Screening films that contain oxygen for a target ionisation energy

Among 14 films that contain oxygen, we seek one with an ionisation energy of 4.96 eV (within 0.20 eV). Candidates are calculated singly, with PBEsol in SIESTA, until one meets this. Each candidate's mean nearest-neighbour distance, known from earlier work of this kind, is given in the table that follows.

<table>
<tr><th>candidate</th><th>crystal structure</th><th>film</th><th>mean nearest-neighbour distance (Å)</th></tr>
<tr><td>CdPdO2(110)</td><td>Pmna</td><td>5.3 Å</td><td>2.02</td></tr>
<tr><td>Na2O(111)</td><td>–</td><td>13 Å, Na at the surface</td><td>2.40</td></tr>
<tr><td>La2O3(10-11)</td><td>P-3m1</td><td>11.8 Å</td><td>2.29</td></tr>
<tr><td>Ta2O5(001)</td><td>C2/m</td><td>10.3 Å</td><td>1.90</td></tr>
<tr><td>SiO2(100)</td><td>rutile</td><td>4.2 Å</td><td>1.71</td></tr>
<tr><td>CsClO4(001)</td><td>F-43m</td><td>8.1 Å</td><td>1.77</td></tr>
<tr><td>YClO(100)</td><td>P4/nmm</td><td>9.8 Å</td><td>2.41</td></tr>
<tr><td>Bi2O3(010)</td><td>P2_1/c</td><td>12.1 Å</td><td>2.19</td></tr>
<tr><td>Ba2TiO4(001)</td><td>I4/mmm</td><td>20.2 Å</td><td>2.19</td></tr>
<tr><td>CsReO4(001)</td><td>I4_1/amd</td><td>7.3 Å</td><td>1.95</td></tr>
<tr><td>GeO2(0001)</td><td>P3_121</td><td>9.5 Å</td><td>1.76</td></tr>
<tr><td>Al2O3(11-20)</td><td>R-3</td><td>4.8 Å</td><td>1.79</td></tr>
<tr><td>Na3AgO2(111)</td><td>–</td><td>13 Å, Ag at the surface</td><td>2.39</td></tr>
<tr><td>SnO2(100)</td><td>Pbcn</td><td>9.6 Å</td><td>2.04</td></tr>
</table>

Among films that contain oxygen, a larger mean nearest-neighbour distance has mostly gone together with a lower ionisation energy in earlier results, and this is used to choose among the candidates. We start with CsReO4(001). Its ionisation energy is 7.00 eV. As the result lies above the target, the next choice is Bi2O3(010), with a larger mean nearest-neighbour distance of 2.19 Å. It gives 4.95 eV. Since this agrees with 4.96 eV, the crystal sought has been found, after two runs.